### Finding a crystal with a chosen band gap among crystals that contain silver

Which of 15 crystals that contain silver had a band gap of 1.55 eV, within 0.08 eV? To find out, we calculated the band gap of one candidate at a time, using HSE06@PBE in GPAW 26.7.0. The structures used here came from an earlier relaxation with PBE.

To guide the search, we used the mean atomic mass, which was already known for all candidates. The table below gives it.

```
candidate,mean atomic mass (u)
SrAgAsS3 (Cc),61.10
SrAgSeCl (P4/nmm),77.48
Ag3HBr2 (P-3m1),80.74
K5AgS3 (P-62m),44.39
K2Na3Ag3Se4 (Cm),65.56
AgHF2 (R-3m),36.72
Na3Tl2Ag3Se4 (Cm),93.10
KLi4Ag3S4 (P-43m),43.23
RbAgGeF6 (P3m1),42.22
NaAgN2O4 (Cm),27.86
Na2LiAg2F5 (Imm2),36.37
Ag2Si2O5 (P2),39.10
AgAuF4 (I4/mcm),63.47
AgI (zinc blende),117.39
CsRbInAgCl6 (F-43m),65.38
```

Among crystals that contain silver, a higher mean atomic mass had mostly gone together with a smaller band gap in earlier results. This pattern helped us decide which candidate to try. We began with CsRbInAgCl6 and obtained a band gap of 2.33 eV. This was too high, so next we chose a crystal with a higher mean atomic mass: Ag3HBr2, whose mean atomic mass is 80.74 u. It gave 1.55 eV. This crystal met the target of 1.55 eV within the tolerance, so we stopped.